# Selecting one of the crystals of space group Cmcm by its band gap on the k-point mesh

The search covers 12 crystals of space group Cmcm. Target: a band gap on the k-point mesh of 2.7 eV, within 0.1 eV. Each run is one PBE+U calculation in VASP 6.6.1 for one candidate. A gap below 0.1 eV counts as zero.

The table below gives the mean atomic mass of all candidates. These values are known beforehand.

| candidate | mean atomic mass (u) |
|---|---|
| NdEu2GaCo3 | 99 |
| VMnCd2O6 | 43 |
| Ba2V2O7 | 44 |
| NaFeF3 | 27 |
| Sr2CaCr2O7 | 36 |
| VMnTlF7 | 44 |
| CsTiMnF7 | 37 |
| EuEr2Ga3Ru2 | 112 |
| CrCoF5 | 29 |
| Eu2Ag2Ge3 | 105 |
| Cs3CoCuO4 | 65 |
| CsZrCoF7 | 42 |

For crystals of space group Cmcm, a higher mean atomic mass mostly means a smaller band gap on the k-point mesh. We use this to choose the next candidate.

We calculate Sr2CaCr2O7 first. It gives 1.0 eV.

The result is below the target. Next: a crystal with a lower mean atomic mass, namely NaFeF3 (27 u). Result: 3.4 eV.

A straight line through the last two results puts the target at a mean atomic mass of about 30 u. Of the remaining candidates, CrCoF5 comes nearest (29 u). It gives 2.7 eV.

So the search ends with this crystal, close enough to 2.7 eV.